**Tuning the density of Ta2O5 (Pmmn) through the biaxial strain in the (100) plane**

In this exercise we ask at which biaxial strain in the (100) plane the density of Ta2O5 (Pmmn) reaches 7.50 g/cm³, within 0.02 g/cm³. We answer the question with PBE calculations in VASP. You are limited to the settings -2, -1, 0, +1 and +2 %, and no runs can be made at values in between.

We begin with a run at 0 %, which gives 7.40 g/cm³. Our current result is too low, and we know that stretching a crystal usually lowers its density. This tells us which side of the range to search, and the next run, with -1 %, gives 7.49 g/cm³. Since the value now falls within the tolerance, no further runs are needed, and the search finishes after two runs.